Searching crystals that contain tellurium for a chosen minimum direct gap

We look for a crystal among 11 crystals that contain tellurium with a minimum direct gap of 1.760 eV, to within 0.030 eV. Each candidate is calculated separately, using r2SCAN+D4 in VASP 6.6.1. The geometries used here come from an earlier relaxation with PBE+D3(BJ).

The following table gives the known mean atomic mass of each candidate.

| candidate | mean atomic mass (u) |
|---|---|
| Sb2Te2Se (R-3m) | 115.5 |
| GaIn3Te2Se2 (P3m1) | 103.4 |
| Bi2Te2S (R-3m) | 141.0 |
| In4TeSeS2 (P3m1) | 91.2 |
| Ga3InTe2Se2 (P3m1) | 92.1 |
| CuTe2I (P2_1/c) | 111.4 |
| InBi2SbTe4S2 (Pm) | 122.9 |
| Ga5InTe6 (Cm) | 102.4 |
| Bi4Te5Se (P2/m) | 155.3 |
| Al8Te3Se3S2 (P3m1) | 56.2 |
| Bi2Sb2Te3Se3 (Cm) | 128.1 |

For crystals that contain tellurium, earlier results suggest that the minimum direct gap is mostly smaller when the mean atomic mass is higher. The choice of candidates follows this trend.

Our first calculation, for Bi4Te5Se, gives a minimum direct gap of 0.393 eV.

Too low, so we choose a lower mean atomic mass. The next candidate is In4TeSeS2 (91.2 u), which gives 0.434 eV.

That is too low, so the next candidate has a lower mean atomic mass: Al8Te3Se3S2, with 56.2 u. It gives 1.758 eV.

Its result is within the tolerance, so the search stops here with this crystal as the answer.